Target: an effective hole mass of 1.16 mₑ, within 0.04 mₑ. Candidates: 11 crystals that contain gallium. Method: HISS in the unnamed plane-wave code, one crystal per run. Previous calculations provide the minimum direct gap for every candidate:

```
candidate,minimum direct gap (eV)
MgGaInSe4 (R3m),0.828
LuGaO3 (R-3c),6.907
ScGaO3 (R-3c),6.650
Al2GaIn2As5 (R3m),1.420
Al2GaIn2P5 (R3m),2.432
Al2GaIn2N5 (R3m),2.741
Al2Ga4P3N3 (P3m1),0.561
Al2GaIn2Sb5 (R3m),0.916
Li3AlGa2O6 (P-31m),8.080
Al2Ga4Sb3P3 (P3m1),0.527
Al2Ga4As3P3 (P3m1),2.230
```

In earlier results for crystals that contain gallium, candidates with a larger minimum direct gap mostly showed a larger effective hole mass. That trend guides the selection here.

First up is Al2GaIn2N5, with a calculated effective hole mass of 0.60 mₑ. The result falls short, so we pick ScGaO3, with a larger minimum direct gap of 6.650 eV. Its result is 1.20 mₑ. That result is within the tolerance, so this crystal is the one sought.